### Finding the thickness of a film with (001) faces that gives CsCl (rock salt) a chosen minimum direct gap

We look for the thickness of a film with (001) faces at which the minimum direct gap of CsCl (rock salt) reaches 5.63 eV, within 0.02 eV, using HSE06@PBE in GPAW 26.7.0. Before these calculations, the crystal structures were relaxed with PBEsol. Runs can only be done at 3.4, 6.9, 10.3 and 13.8 Å.

The first run, at 6.9 Å, gives 5.90 eV.

This lies above the target. A second run at 3.4 Å sets the direction and gives 5.62 eV.

That is close enough to the target of 5.63 eV, and the search stops here.